At which isotropic strain does the energy above the undeformed crystal of MgS (rock salt) reach 32 meV/atom, within 2 meV/atom? This is answered here by calculations with r2SCAN in the unnamed code. For reference, the available settings are +0.5, +1, +1.5, +2, +2.5 and +3 %, and no others.

A first run is made at +0.5 %. The result is 1 meV/atom. It is known that the energy rises as the crystal is deformed further. With the current value too low, the next setting to try is +2 %, which yields 15 meV/atom. That was a step in the right direction, though too short. At +2.5 %, further along, the result is 23 meV/atom. The target is still ahead in the same direction. A run at +3 % gives 32 meV/atom. The result meets the target within the tolerance, which ends the search after four runs.

The following table gathers these runs in the sequence in which they were performed.

<table>
<tr><th>strain (%)</th><th>energy above the undeformed crystal (meV/atom)</th></tr>
<tr><td>0.5</td><td>1</td></tr>
<tr><td>2</td><td>15</td></tr>
<tr><td>2.5</td><td>23</td></tr>
<tr><td>3</td><td>32</td></tr>
</table>